## Searching among crystals that contain sodium for a crystal with a prescribed effective electron mass

In this protocol the effective electron mass of 11 crystals that contain sodium is calculated one crystal after the other with WC in SIESTA until one of them reaches 0.19 mₑ within 0.03 mₑ. Before these calculations, the crystal structures had been relaxed with PBEsol.

For each candidate, the band gap is already known from previous calculations, as the table shows.

| candidate | structure | band gap (eV) |
|---|---|---|
| Na2La2Ti3O10 | I4/mmm | 2.090 |
| Na4TiSnO6 | C2 | 2.974 |
| Na4PdPtC4 | P-3m1 | 0.542 |
| NaLiTaNbO6 | R3 | 3.033 |
| NaLiS2 | P3m1 | 1.102 |
| NaLaHf2O6 | P4/mmm | 3.455 |
| Na3AlSeC | Ima2 | 0.512 |
| NaLaTi2O6 | P4/mmm | 1.915 |
| Na2TaNbO6 | R3 | 2.507 |
| Na8Ti3SnO12 | C2 | 2.949 |
| Na8TiSn3O12 | C2 | 2.803 |

Since earlier results for crystals that contain sodium show a larger effective electron mass mostly accompanying a larger band gap, this relation serves as a guide in the search.

1. As the first candidate we take NaLaHf2O6. Its effective electron mass comes out at 0.58 mₑ.
2. This is too high, so the next candidate should have a smaller band gap. We choose NaLaTi2O6, whose band gap is 1.915 eV, and obtain 0.59 mₑ.
3. Contrary to the guiding rule, NaLaTi2O6 moved the result away from the target, indicating that more than the band gap is involved. We continue with the remaining candidates. Since the result lies above the target, we turn to a crystal with a smaller band gap, namely Na3AlSeC at 0.512 eV. It gives 0.17 mₑ.

This lies within the tolerance around the target of 0.19 mₑ, so this crystal is the one sought, found after three runs.